Which of 12 crystals of three elements reaches a mean nearest-neighbour distance of 2.0137 Å, within 0.0300 Å? We compute candidates one by one using MACE-MPA-0+D3(BJ) in MACE 0.3.16.

Known beforehand for all candidates, the mean atomic mass is:

| candidate | mean atomic mass (u) |
|---|---|
| Zr3GeO8 (Amm2) | 39.52 |
| W2TeSe3 (C2/m) | 122.03 |
| GaInN2 (R3m) | 53.14 |
| GaBP2 (R3m) | 35.62 |
| B6P5N (P31m) | 19.48 |
| HfTiO4 (Pc) | 48.39 |
| TiNbI8 (C2) | 115.60 |
| AlGa5N6 (P31m) | 38.30 |
| YInO3 (P3m1) | 50.34 |
| GaIn3As4 (P-43m) | 89.23 |
| GaInO3 (R-3) | 46.51 |
| As2Te2Se (R-3m) | 96.80 |

Earlier results for crystals of three elements show that those with a higher mean atomic mass mostly have a larger mean nearest-neighbour distance. This guides the choice of candidates.

W2TeSe3 goes first, with a mean nearest-neighbour distance of 2.5665 Å.

That is too high, so we move to a crystal with a lower mean atomic mass: GaInN2, at 53.14 u. It gives 1.9970 Å.

This crystal fits 2.0137 Å, so the search closes after two runs.